Search over strain along [0001] under uniaxial stress for a wanted Fermi velocity of SrGaCu2 (R-3m)

Sought: the strain along [0001] under uniaxial stress at which SrGaCu2 (R-3m) has a Fermi velocity of 6.723 ×10⁵ m/s, within 0.007 ×10⁵ m/s. Calculations with r2SCAN in GPAW 26.7.0. The available settings are limited to -1, -0.5, 0, +0.5 and +1 %.

At -1 % the value is 6.583 ×10⁵ m/s.

The first run used the extreme setting, and its value was too low, so only settings on one side remain. Next is -0.5 %, giving 6.618 ×10⁵ m/s.

A straight line through the last two runs reaches the target at about +1.00 %. The nearest available setting, +1 %, gives 6.725 ×10⁵ m/s.

The search is complete after three runs, as this result lies within tolerance.